At which share of Te replaced by S does the ionisation energy of GeTe (single layer) reach 4.828 eV, within 0.100 eV? I answer this question with calculations using PBE in VASP. The available data are limited to the settings 0, 16.7, 50, 83.3 and 100 %.

A first calculation at 83.3 % yields 4.568 eV.

The result falls short of the target. To learn which way to proceed, I ran a second calculation at 50 %, with the result 4.473 eV.

Since the last change took the value further from the target, I went to the opposite side, to 100 %, where the result is 5.118 eV.

Since the results for 83.3 % and 100 % enclose the target of 4.828 eV and no setting lies between these two, the search cannot go further, although neither result is within the tolerance. A linear estimate puts the target at about 91 %. The best available setting is 83.3 %, with 4.568 eV.